The task is to find the share of N replaced by P at which BN (P6_3/mmc) has a maximum zone-centre vibration frequency of 1103.09 cm⁻¹, to within 4.00 cm⁻¹. The maximum zone-centre vibration frequency is calculated with GFN1-xTB in tblite 0.8.0. We are restricted to runs at 0, 33.3, 66.7, 83.3 and 100 %.

The search begins with a run at 83.3 %, which gives 1087.44 cm⁻¹.

This is too low, and a single run does not show which way to go, so a second run is made at 33.3 %. It gives 1113.68 cm⁻¹.

The linear estimate from the last two runs is about 53 %. The closest setting we can use is 66.7 %, and there the result is 1103.93 cm⁻¹.

So 66.7 % is the setting we were looking for: it gives 1103.93 cm⁻¹, which meets the target, and it took three runs to get there.